This search asks which pressure gives VAlO4 (P-42_1m) a lattice parameter c of 5.4471 Å, to within 0.0100 Å. Each step is a PBEsol calculation in VASP 6.6.1. We can compute the crystal only at 0, 4, 8, 12 and 16 GPa.

Starting at 0 GPa, we get 5.6107 Å. The current value is too high. It is known that pressure usually shortens the lattice parameters, so the search shifts to 4 GPa and finds 5.5214 Å. A linear estimate from the last two results points to about 7.3 GPa. We run the closest setting, 8 GPa, and get 5.4468 Å. This one is within the tolerance, and the search finishes.